The question for W4MoN5 (P-6m2) is at which strain along [0001] under uniaxial stress its density reaches 14.88 g/cm³, within 0.01 g/cm³. We are answering it with PBEsol calculations in VASP. Runs are only possible at -1, -0.5, 0, +0.5 and +1 %.

We started at 0 % and got 14.86 g/cm³. Our current value is too low, and stretching a crystal usually lowers its density. That tells us which side to search, so the next setting was −1 %, giving 14.91 g/cm³. Drawing a straight line through the last two results puts the target near −0.40 %. We ran the closest available setting, −0.5 %, and got 14.88 g/cm³. This meets the target of 14.88 g/cm³ within the tolerance, and the search is finished.